Among 9 crystals that contain mercury, we look for one with an effective hole mass of 0.638 mₑ ± 0.020 mₑ. Candidates are calculated one by one with PBEsol in VASP.

Earlier calculations give the minimum direct gap of each candidate:

<table>
<tr><th>candidate</th><th>structure</th><th>minimum direct gap (eV)</th></tr>
<tr><td>Zn2HgTe3</td><td>I-4m2</td><td>0.393</td></tr>
<tr><td>Ga2HgSe4</td><td>I-4</td><td>0.916</td></tr>
<tr><td>Zn5HgTe6</td><td>Pm</td><td>0.719</td></tr>
<tr><td>Zn5HgTe5S</td><td>Cm</td><td>0.461</td></tr>
<tr><td>MgZn3Hg2Te6</td><td>Cm</td><td>0.393</td></tr>
<tr><td>MgCdHgTe3</td><td>Imm2</td><td>0.586</td></tr>
<tr><td>Be3HgSe2S2</td><td>R3m</td><td>0.444</td></tr>
<tr><td>ZnCd2Hg2S5</td><td>Imm2</td><td>0.407</td></tr>
<tr><td>HgPtO2</td><td>P2_1/c</td><td>0.959</td></tr>
</table>

In earlier results for crystals that contain mercury, minimum direct gaps and effective hole masses mostly rise together. A larger minimum direct gap thus suggests a larger effective hole mass. Zn5HgTe5S is calculated first and gives 0.171 mₑ. To raise the result, the next crystal has a larger minimum direct gap: Ga2HgSe4, 0.916 eV, giving 0.210 mₑ. Since the value is too low, the next candidate has a larger minimum direct gap: HgPtO2, with 0.959 eV. Result: 0.817 mₑ. All three runs are done, and none gives the wanted crystal. By the search rule and the results, its minimum direct gap should be between 0.916 eV and 0.959 eV, but no untried candidate falls there. The closest result was 0.817 mₑ, for HgPtO2.